Among 11 crystals of space group R-3m, we search for a density of 4.5 g/cm³, with a tolerance of 0.3 g/cm³. The density is calculated for one candidate after another, with LDA in VASP 6.6.1.

The following table lists the mean atomic mass of the candidates, which is already known.

| candidate | mean atomic mass (u) |
|---|---|
| Co3Ni2Si10 | 38.34 |
| BeAl | 18.00 |
| TiTaSi2 | 71.25 |
| MgZn3C4N8 | 23.78 |
| YSc4N5 | 33.88 |
| HfGe5N8 | 46.69 |
| Nb2BC | 52.16 |
| TaNb4N5 | 62.26 |
| Zn2SeS | 60.45 |
| BP | 20.89 |
| HfTiN2 | 63.59 |

The choice was guided by earlier results for crystals of space group R-3m. In that group, those with a higher mean atomic mass mostly have a higher density.

We start with TaNb4N5. The result is 10.0 g/cm³. The result is above the target. The next candidate should have a lower mean atomic mass. We choose MgZn3C4N8, at 23.78 u. It gives 3.9 g/cm³. We draw a straight line through the last two results. It meets the target at a mean atomic mass of about 27.56 u. The nearest remaining crystal is YSc4N5 (33.88 u). Its result is 4.9 g/cm³. At this point no candidate is left to try in the expected range. The search rule and the earlier results put the mean atomic mass of the wanted crystal between 23.78 u and 33.88 u. The closest we found was YSc4N5, at 4.9 g/cm³. The search ends without a crystal that fits.